Which biaxial strain in the (001) plane gives ZrTi7N4 (Cm) a volume per atom of 12.78 Å³? The tolerance is 0.03 Å³. Runs with PBEsol in VASP settle this. Each run must use one of the settings -2, -1, 0, +1 and +2 %.

Starting at 0 % gives a value of 12.52 Å³. The result up to now is too low. The relevant fact is that stretching a crystal usually gives it more volume. This points toward +1 %. At +1 % the value is 12.65 Å³. A straight line through the last two runs reaches the target at about +2.0 %. The nearest available setting is +2 %. It gives 12.79 Å³. The tolerance is met. The search is complete after three runs.